# Matching a target effective electron mass within a set of crystals that contain titanium

Which of 12 crystals that contain titanium has an effective electron mass of 1.78 mₑ, to within 0.08 mₑ? To answer this, the effective electron mass is calculated candidate by candidate with PBEsol, using SIESTA. As a preliminary step, the crystal structures had been relaxed with r2SCAN, and these structures were then used unchanged.

The table below gives, for each candidate, the minimum direct gap obtained in earlier calculations.

| candidate | structure | minimum direct gap (eV) |
|---|---|---|
| Ti5SiN8 | F-43m | 0.36 |
| LaTiNO2 | I2_12_12_1 | 1.32 |
| Ba3ZrTi2O9 | Cmm2 | 2.34 |
| BaTiAl2O6 | P4/mmm | 0.90 |
| Ti4NiPt3Ge4 | R3m | 1.22 |
| Ba2HfTiO6 | Amm2 | 3.01 |
| Ti2Si3C5 | R3m | 1.04 |
| Ba2TiPbO6 | P4/mmm | 1.08 |
| ZrHf2TiO8 | C222 | 2.94 |
| HfTiAl4O10 | Amm2 | 3.33 |
| ZrTiGe2O6 | Pmm2 | 2.06 |
| TiO2 | I4_1/amd | 2.40 |

Since earlier results for crystals that contain titanium show a larger effective electron mass mostly accompanying a larger minimum direct gap, this relation serves as a guide in the search. As the first candidate we take ZrTiGe2O6. Its effective electron mass comes out at 0.47 mₑ. Since the result lies below the target, we turn to a crystal with a larger minimum direct gap, namely HfTiAl4O10 at 3.33 eV. It gives 3.88 mₑ. From the last two results on a straight line, the target lies at about 2.55 eV in minimum direct gap. The run on TiO2 (2.40 eV) gives 0.55 mₑ. By a straight line through the last two results, the target lies near a minimum direct gap of 2.74 eV. ZrHf2TiO8 comes closest among the rest (2.94 eV) and gives 0.83 mₑ. Because the last result is too low, we move to Ba2HfTiO6, whose minimum direct gap of 3.01 eV is larger. The calculation yields 2.24 mₑ. In total, five runs were carried out, and the search ends without locating the wanted crystal. From the trend in the results and the guiding rule, its minimum direct gap ought to lie between 2.94 eV and 3.01 eV, but the remaining candidates all fall outside this window. The nearest value found belongs to Ba2HfTiO6 and amounts to 2.24 mₑ.